This section searches 12 crystals that contain tungsten for one with a volume per atom of 17.352 Å³, within 0.080 Å³, calculating one candidate at a time with PBE+D3(BJ) in VASP. The following table lists the known mean atomic mass of every candidate.

| candidate | structure | mean atomic mass (u) |
|---|---|---|
| TaWS4 | P2/m | 82.2 |
| W4SeS7 | Cm | 86.6 |
| TaWSe2S2 | P-6m2 | 97.8 |
| Nb2W2SeS7 | P3m1 | 71.4 |
| HfW2MoS8 | P-6m2 | 74.9 |
| ReWSe2S2 | R3m | 98.7 |
| TiW3Se5S3 | P3m1 | 90.9 |
| WMo2S6 | P3m1 | 63.1 |
| WSe2 | R3m | 113.9 |
| W3MoS8 | Pmm2 | 75.3 |
| Ti2NbWS8 | P-6m2 | 52.4 |
| TaWS4 | Cm | 82.2 |

Earlier results for crystals that contain tungsten show that those with a higher mean atomic mass mostly also have a larger volume per atom. This guides the choice of candidates.

The first candidate is ReWSe2S2, with a volume per atom of 18.454 Å³. For W3MoS8, chosen for its lower mean atomic mass of 75.3 u after a result that was too high, the calculation gives 17.381 Å³. The target of 17.352 Å³ is met within the tolerance by this crystal, and no further candidates are needed.